**Finding the biaxial strain in the (0001) plane that gives VSbSe4 (P-6m2) a chosen density**

This search looks for the biaxial strain in the (0001) plane that gives VSbSe4 (P-6m2) a density of 5.963 g/cm³. The tolerance is 0.010 g/cm³. Each run uses PBE+D3(BJ) in VASP. Only -2, -1, 0, +1 and +2 % can be used. Other settings are not available for runs.

A first calculation at 0 % gives 6.072 g/cm³. So far the result is too high. Since stretching a crystal usually lowers its density, the search moves to +1 %. That run gives 6.002 g/cm³. The last two runs define a straight line. It meets the target near +1.6 %. The run is made at +2 %, the nearest setting, and gives 5.960 g/cm³. That is close enough to 5.963 g/cm³. No further runs are needed.